Aim: among 15 nickel-doped crystals that contain aluminium, find one with a substitution energy of -0.698 eV (tolerance 0.070 eV). Each candidate is calculated in turn with PBE, using VASP 6.6.1. Previously calculated distance to the site's neighbours per candidate:

| candidate | crystal structure | defect | mean distance to neighbours (Å) |
|---|---|---|---|
| Al4Cu | I4/mmm | Ni-doped, cell of 25 atoms | 2.6610 |
| Al4CuIr | I422 | Ni-doped, cell of 24 atoms | 2.5249 |
| AlCo2Si2 | P-3m1 | Ni-doped, cell of 30 atoms | 2.3817 |
| Al5CuW2 | Cmmm | Ni-doped, +1.6% biaxial strain in the (110) plane, cell of 32 atoms | 2.7203 |
| Al3Rh | P4/mmm | Ni-doped, cell of 32 atoms | 2.6463 |
| Al5CuWMo | P4/mmm | Ni-doped, cell of 32 atoms | 2.6970 |
| ZnAl2 | P-3m1 | Ni-doped, −3% biaxial strain in the (0001) plane, cell of 27 atoms | 2.7223 |
| Al4CoCu2Ir | Cmm2 | Ni-doped, cell of 32 atoms | 2.7620 |
| TiAlGa | I-4m2 | Ni-doped, cell of 24 atoms | 2.7628 |
| Al2CoRh | P4/mmm | Ni-doped, cell of 32 atoms | 2.5072 |
| ZnAl3 | Cu3Au type | Ni-doped, cell of 32 atoms | 2.7476 |
| Al2Ir | P4/mmm | Ni-doped, cell of 24 atoms | 2.5715 |
| AlCu6Ir | P4/mmm | Ni-doped, cell of 32 atoms | 2.5808 |
| MgAl2 | Cmcm | Ni-doped, cell of 36 atoms | 3.0031 |
| Al6CuAg | Pmmm | Ni-doped, cell of 32 atoms | 2.7193 |

Earlier results for nickel-doped crystals that contain aluminium show that those with a larger distance to the site's neighbours mostly have a lower substitution energy. Used this to choose the next candidate. Started with Ni-doped AlCu6Ir. Its substitution energy comes out at -0.206 eV. Since the last result is too high, tried Ni-doped Al5CuWMo (a larger distance to the site's neighbours, 2.6970 Å) and got 0.120 eV. This went the wrong way. Ni-doped Al5CuWMo does not follow the rule, so there is more to it than the distance to the site's neighbours. Search continues. Result above target. Next candidate Ni-doped TiAlGa, whose distance to the site's neighbours of 2.7628 Å is larger. It gives -0.254 eV. The value is too high, so the next pick has a larger distance to the site's neighbours. Ni-doped MgAl2, with 3.0031 Å, gives -0.742 eV. This crystal meets the target of -0.698 eV. Search ended after four runs.